# Determination of the biaxial strain in the (001) plane at which LiSbO2 (Pmma) attains a specified band gap

Calculations with TPSS in VASP are used to establish the biaxial strain in the (001) plane that gives LiSbO2 (Pmma) a band gap of 1.578 eV, to within 0.010 eV. The geometries used here had been relaxed with PBE. No settings other than 0, +1, +2 and +3 % are available for runs.

Starting at 0 %, the calculation yields 1.753 eV. The first run was made at an extreme of the available settings, and the value obtained was too high. Only the settings on one side therefore remain, and +1 % is taken next. It gives 1.663 eV.

From a straight line through the two latest points, the target is expected at about +1.9 %. A run at +2 %, the nearest possible setting, gives 1.585 eV. The target of 1.578 eV is thus reached within the tolerance, and the search ends here.

A complete record of the runs, arranged in the order of execution, is given in the table below.

```
strain (%)  band gap (eV)
0                   1.753
1                   1.663
2                   1.585
```